### Tuning the volume per atom of Cu2ZnSnSe4 (I-4) through the biaxial strain in the (110) plane

For Cu2ZnSnSe4 (I-4), the biaxial strain in the (110) plane is varied until the volume per atom reaches 23.11 Å³ within 0.03 Å³. Each run is an r2SCAN calculation in VASP 6.6.1. No values are stored for settings other than 0, +0.75, +1.5 and +2.25 %.

Starting at +1.5 % gives a value of 23.55 Å³. It is known that stretching a crystal usually gives it more volume. With the current value too high, the next setting is 0 %, and it gives 23.12 Å³. With the target of 23.11 Å³ met within the tolerance, the search ends.